We want to find the pressure at which PbTiO3 (P4mm) has an effective hole mass of 0.396 mₑ, to within 0.009 mₑ. The calculations are done with PBE in CP2K. In this protocol, the allowed settings are fixed to 0, 4, 8 and 16 GPa. Intermediate settings cannot be run.

Run 1 is made at 0 GPa. Result: 0.568 mₑ. Because the opening run was made at an extreme setting and already gave a value that is too high, the search can only move in one direction. We continue with 8 GPa, which yields 0.431 mₑ. Right direction, not far enough. A run at 16 GPa gives 0.396 mₑ. That is close enough to the target, and no further run is needed.

The table below lists every run described above, in the order in which it was made.

| pressure (GPa) | hole mass (mₑ) |
|---|---|
| 0 | 0.568 |
| 8 | 0.431 |
| 16 | 0.396 |